Selection of a crystal with a given work function from films with (110) faces that contain germanium

Which of 12 films with (110) faces that contain germanium has a work function of 4.722 eV, within 0.020 eV? The work function is calculated with PBEsol in VASP 6.6.1, one candidate at a time.

In the following table, the mean nearest-neighbour distance known from earlier calculations is shown for each candidate.

```
candidate            crystal structure                    film  mean nearest-neighbour distance (Å)
WSiGe(110)                      P4/mmm                   6.9 Å                               2.5447
Mn2CoGe(110)                     F-43m                   4.0 Å                               2.4550
Ti2Ni3Pt3Si3Ge(110)                  –  7 Å, Ti at the surface                               2.3456
NiPtSiGe(110)                     Pmm2                   4.7 Å                               2.3349
Ti2Si3Ge(110)                   C222_1                   6.0 Å                               2.4970
Pd3Ge2Sn10(110)                      –  8 Å, Ge at the surface                               2.6768
WMoSi2Ge2(110)                    C2/m                   9.0 Å                               2.5704
BeOs4Si2Ge(110)                      –  8 Å, Ge at the surface                               2.4477
TiNbGe4(110)                      F222                   4.3 Å                               2.6016
FeCo2Ge(110)                   Heusler                   4.0 Å                               2.3534
Sc3Ta3AlGa3Ge2(110)                  –  7 Å, Ge at the surface                               2.7087
GeSnSb2(110)                     I-42d                   5.7 Å                               2.7312
```

In earlier results for films with (110) faces that contain germanium, the mean nearest-neighbour distance and the work function mostly change in opposite directions: a larger mean nearest-neighbour distance is accompanied by a smaller work function. The choice of candidates follows this trend.

The first crystal calculated is Sc3Ta3AlGa3Ge2(110), with a work function of 4.012 eV.

The value falls short of the target. Next, FeCo2Ge(110) is chosen for its smaller mean nearest-neighbour distance (2.3534 Å), and 4.728 eV is obtained.

This is the crystal that was sought, and the search ends after two runs.